## Which of the crystals of space group Cc has the wanted band gap

I searched 13 crystals of space group Cc for a band gap of 0.8 eV, allowing 0.2 eV either way, calculating one candidate at a time with LAK in VASP 6.6.1. The geometries were relaxed with r2SCAN in a separate step before I ran these calculations.

For all candidates the mean atomic mass was known beforehand, as listed here.

```
candidate   mean atomic mass (u)
SiO2                       20.03
Si3Ge2SnN8                 32.88
HfSi3Ge2N8                 37.15
Si5GeN8                    23.22
Si5GeP8                    32.92
InAuSn3                   133.58
AgHgAsS3                   79.93
NbVO5                      31.98
TiSeS                      52.97
Nb3AsP2                    69.26
SnSiO4                     35.13
SiGeSnS6                   45.75
AlIn3As4                   83.89
```

I chose candidates using a trend from earlier results for crystals of space group Cc. Within this group, a higher mean atomic mass is mostly accompanied by a smaller band gap. I started with Si5GeN8, whose band gap came out as 5.2 eV. The result was above the target, so the next run was AlIn3As4, with its higher mean atomic mass of 83.89 u. It gave 1.1 eV. Too high. I picked InAuSn3 next, with a higher mean atomic mass of 133.58 u, and obtained 0.0 eV. After three runs, I stopped the search without a match. Judging from the results so far and the rule that guided the search, the wanted crystal should have a mean atomic mass between 83.89 u and 133.58 u, but none of the untried candidates lies in that range. The closest result was that of AlIn3As4, at 1.1 eV.